## Identifying a crystal with a chosen longitudinal speed of sound among crystals of three elements

Which of 14 crystals of three elements has a longitudinal speed of sound of 7.02 km/s, within 0.20 km/s? We calculate the longitudinal speed of sound one candidate at a time with r2SCAN in VASP 6.6.1.

The candidates and their volume per atom, as obtained in earlier calculations, are:

```
candidate                  volume per atom (Å³)
Al4As3P (Amm2)                             22.2
Y3ScP4 (Pm-3m)                             22.0
SrSnO3 (cubic perovskite)                  13.4
K3SeF (Pm-3m)                              26.5
InTlSe2 (I4/mcm)                           28.8
Al4AsP3 (Pm)                               21.1
KMgSb (P4/nmm)                             32.0
TaInO4 (P2/c)                              12.2
Ca4P2O (I4/mmm)                            21.8
Zr2CN (Pmmm)                               12.6
TlAgS (Pnma)                               24.3
SiGeO4 (F-43m)                             19.0
MnPtSb (half-Heusler)                      20.0
ThBrN (P4/nmm)                             22.3
```

For crystals of three elements, a lower longitudinal speed of sound has mostly been found together with a larger volume per atom, and the selection relies on this.

First, SiGeO4 is calculated, yielding 9.14 km/s. To lower the result, the search moves to a larger volume per atom with TlAgS (24.3 Å³), which gives 2.48 km/s. Linear estimation gives a volume per atom of about 20.7 Å³ for the target. Among the candidates left, Al4AsP3 lies nearest at 21.1 Å³, and its result is 7.49 km/s. A straight line through the last two results puts the target at a volume per atom of about 21.4 Å³. Of the remaining candidates, Ca4P2O comes nearest (21.8 Å³) and gives 7.10 km/s. This is the crystal sought, and the search ends after four runs.